We want the share of Se replaced by S at which the lattice parameter a of ZnCd3Se4 (Pmm2) comes to 4.243 Å, give or take 0.010 Å, and we are finding it with PBE in VASP. Only 0, 25, 50, 75 and 100 % are open to us as settings for the runs.

The first run, at 0 %, gives 4.289 Å.

A value that is too high from the very end of the range narrows things down to one side. Our next run therefore used 25 %, and it returned 4.244 Å. We are now within the tolerance of the target, so no further runs are needed. In total the search took two runs.